**Search over biaxial strain in the (001) plane for a target mean nearest-neighbour distance of Si3Ge3N8 (C2)**

For Si3Ge3N8 (C2), the question was at which biaxial strain in the (001) plane its mean nearest-neighbour distance would equal 1.782 Å, within 0.002 Å. It was answered with PBEsol calculations run in VASP. Only -3, -1.5, 0, +1.5 and +3 % were available as settings for the runs.

The first run, at 0 %, gave 1.763 Å. The value so far was too low. Since stretching a crystal usually moves its atoms apart, the next run used +3 %, which gave 1.782 Å. This met the target within the tolerance. In all, two runs were made.